Which of 10 crystals of four elements has a maximum zone-centre phonon frequency without LO shift of 619.3 cm⁻¹, within 20.0 cm⁻¹? To answer this, the maximum zone-centre phonon frequency without LO shift was calculated one candidate at a time using PET-MAD-S 1.6 in UPET. The mean nearest-neighbour distance of each candidate is already known from earlier calculations and is listed in the table below.

| candidate | structure | mean nearest-neighbour distance (Å) |
|---|---|---|
| Zn3Hg5Se4S4 | Cm | 2.4984 |
| Sn6Te2Se3S | C2/m | 2.9945 |
| VGaPb2O6 | P4/mmm | 2.0519 |
| AlWCN | P3m1 | 1.9541 |
| ZrHf2WSi4 | Pmm2 | 2.6073 |
| LaYMgOs | F-43m | 3.1250 |
| TiTaAl3Ag | Amm2 | 2.7408 |
| ZrTi3V2N6 | Pmm2 | 2.0943 |
| Zn3Be2Te4Se | Imm2 | 2.5054 |
| Be4HgSe4S | Imm2 | 2.2560 |

Earlier results for crystals of four elements show that those with a larger mean nearest-neighbour distance mostly have a lower maximum zone-centre phonon frequency without LO shift, and this trend was used to guide the choice of candidates.

The search begins with Zn3Hg5Se4S4, for which the calculation gives 294.3 cm⁻¹.

The value is below the target, so the search moves to a candidate with a smaller mean nearest-neighbour distance. This is AlWCN, whose mean nearest-neighbour distance is 1.9541 Å, and it gives 738.4 cm⁻¹.

According to a straight line through the last two results, a mean nearest-neighbour distance of about 2.1001 Å should meet the target. The closest of the remaining crystals is ZrTi3V2N6, with 2.0943 Å, which gives 617.4 cm⁻¹.

As this falls within the allowed deviation from 619.3 cm⁻¹, this crystal is the one that was sought, and the search stopped here.